We have 9 crystals of space group I-4m2. We want one whose elastic constant C13 is 77.28 GPa, give or take 7.00 GPa. Candidates are calculated one by one with PET-OMat-S in UPET.

Each candidate's mean nearest-neighbour distance is already known from earlier work. Here they are.

```
candidate,mean nearest-neighbour distance (Å)
VMnC,1.930
In5As2P3,2.608
CoNiCuMo,2.538
CoNiB2,1.937
CoPtB2,2.005
AlB2AsP2,2.097
LaMnCoGe2,2.587
CoPdB2,1.989
Zn2HgTe2Se,2.641
```

Earlier results for crystals of space group I-4m2 show a pattern. Those with a larger mean nearest-neighbour distance mostly have a lower elastic constant C13. This guides our choice.

CoPdB2 comes first. Its elastic constant C13 is 205.55 GPa. That is too high. So we pick a crystal with a larger mean nearest-neighbour distance: LaMnCoGe2, whose mean nearest-neighbour distance is 2.587 Å. It gives 72.42 GPa. That is the crystal we wanted. It took two runs.